Runs in VASP with r2SCAN are used to find the pressure at which the lattice parameter b of AlGa2InSb4 (Pmm2) comes to 4.34 Å, to within 0.01 Å. The choice is restricted to 0, 2, 4 and 6 GPa.

First run at 0 GPa: the result is 4.42 Å. So far the result is too high. It is known that pressure usually shortens the lattice parameters. The search therefore moves to 4 GPa, which gives 4.32 Å. The target lies between the results at 0 GPa and 4 GPa, so the next run is at 2 GPa. It gives 4.37 Å. No setting meets the tolerance. The target of 4.34 Å lies between the results for 2 GPa and 4 GPa, which are neighbouring settings, but neither is close enough. The nearer is 4 GPa, at 4.32 Å. A straight line between the two results reaches 4.34 Å at about 3.2 GPa.